**Which of the crystals of space group I4_1md has the wanted bulk modulus**

Question: which of 10 crystals of space group I4_1md has a bulk modulus of 199.04 GPa, within 3.00 GPa? Bulk modulus was calculated one candidate at a time with LDA in VASP.

Earlier calculations give the following mean nearest-neighbour distances for the candidates:

\begin{tabular}{lr}
\hline
candidate & mean nearest-neighbour distance (Å) \\
\hline
WAs & 2.5341 \\
NbP & 2.5085 \\
TaAs & 2.5841 \\
SnSiO4 & 1.8026 \\
TaP & 2.5006 \\
NbN & 2.1952 \\
MoAs & 2.5248 \\
MoP & 2.4281 \\
NbAs & 2.5908 \\
WP & 2.4397 \\
\hline
\end{tabular}

Earlier results for crystals of space group I4_1md show that those with a larger mean nearest-neighbour distance mostly have a lower bulk modulus. That guides the choice here. Starting with WAs, the bulk modulus comes out as 230.28 GPa. Above target, so the next candidate has a larger mean nearest-neighbour distance: NbAs at 2.5908 Å. It gives 185.56 GPa. A linear estimate through the last two runs gives about 2.5737 Å in mean nearest-neighbour distance. The closest candidate not yet run is TaAs, at 2.5841 Å. It gives 199.18 GPa. That is close enough to 199.04 GPa to be within the tolerance, so this crystal is the one sought.